## Screening of gallium-doped crystals that contain tin by substitution energy

Among 9 gallium-doped crystals that contain tin, a crystal with a substitution energy within 0.030 eV of 0.138 eV is sought. Each candidate is calculated in turn with PBEsol, using the unnamed plane-wave code. Earlier calculations give the change in volume per atom for every candidate, as shown in the following table.

```
candidate   crystal structure                      defect  change in volume (%)
Ge11Sn5                  Pmm2  Ga-doped, cell of 32 atoms                -1.594
Si3Ge3Sn2                P3m1  Ga-doped, cell of 32 atoms                -0.357
CdSnP2                  I-42d  Ga-doped, cell of 32 atoms                -0.581
TaSn2                  I4/mcm  Ga-doped, cell of 24 atoms                -0.030
CdSnSb2                   R3m  Ga-doped, cell of 28 atoms                -1.598
NiCu2SnSe4                I-4  Ga-doped, cell of 32 atoms                -1.567
Ca2SnO4                  Pbam  Ga-doped, cell of 56 atoms                -0.792
Mo3Sn                   Pm-3n  Ga-doped, cell of 32 atoms                -1.052
Rh2Sn                    Pnma  Ga-doped, cell of 24 atoms                -1.520
```

Earlier results for gallium-doped crystals that contain tin show that those with a larger change in volume per atom mostly have a higher substitution energy. This trend guides the choice of candidates.

The search begins with Ga-doped Mo3Sn. Its substitution energy is -0.828 eV. The result falls short of the target. The next candidate therefore has a larger change in volume per atom: Ga-doped Si3Ge3Sn2 (-0.357 %), which gives 0.080 eV. Being below the target, this calls for a larger change in volume per atom. Ga-doped TaSn2, at -0.030 %, gives 0.269 eV. For the target of 0.138 eV, the computed values and the search rule place the required change in volume per atom between -0.357 % and -0.030 %. No remaining candidate has change in volume per atom in this range, so the search was stopped after three runs. The nearest value obtained was 0.080 eV, for Ga-doped Si3Ge3Sn2.